Question: at what share of Rb replaced by K is the band gap of Rb2Pd3Te4 (Fddd) equal to 0.39 eV, within 0.01 eV? Method: PBE calculations with VASP. The choice is limited to 0, 25, 50, 75 and 100 %, the only settings at which runs can be made.

We start at 0 % and get 0.51 eV. The first result, taken at an end of the range, was too high. That leaves settings on one side only, so we go on with 50 %, which yields 0.44 eV. From the last two runs, a linear estimate puts the target at about 86 %. At 75 %, the nearest available setting, the result is 0.39 eV. The result is within the tolerance, so no more runs are needed. The search took three runs.